# Matching a target band gap within crystals of four elements

The task is to find, among 13 crystals of four elements, one with a band gap of 2.686 eV to within 0.200 eV. I run WC in GPAW for one candidate after another. Before these calculations, I relaxed the crystal structures with r2SCAN.

The candidates and their known mean atomic mass are as follows.

| candidate | mean atomic mass (u) |
|---|---|
| Si4GeSnO12 (C2) | 27.54 |
| BaZr2SnO6 (Pmm2) | 53.45 |
| Si3Ge2Pb3C4 (Cm) | 74.93 |
| AlGaInN3 (Cm) | 42.26 |
| CdHgTeSe (Pmm2) | 129.89 |
| In2Ag2Au3Sb3 (Pm) | 140.16 |
| LuYSi2O7 (C2) | 39.28 |
| Y4Zr3HfO14 (R-3m) | 46.90 |
| MgSc4ZnSe8 (F-43m) | 64.38 |
| Mg4ZnCdTe6 (Cm) | 86.72 |
| Sc3Al2InN6 (P-1) | 32.31 |
| Ni3AgSn2Sb (Cm) | 91.88 |
| TiSn3Se4S4 (C2/m) | 70.68 |

Earlier results for crystals of four elements show that those with a higher mean atomic mass mostly have a smaller value of band gap. I use this to choose the next candidate.

I start with In2Ag2Au3Sb3, which gives 0.000 eV. The result is below the target. Next is Mg4ZnCdTe6, with a lower mean atomic mass of 86.72 u, which gives 1.630 eV. From the last two results, a linear estimate puts the target at a mean atomic mass of about 52.10 u. Among the remaining crystals, BaZr2SnO6 is closest with 53.45 u. It gives 2.710 eV. That matches the target of 2.686 eV within the tolerance, and I stop after three runs.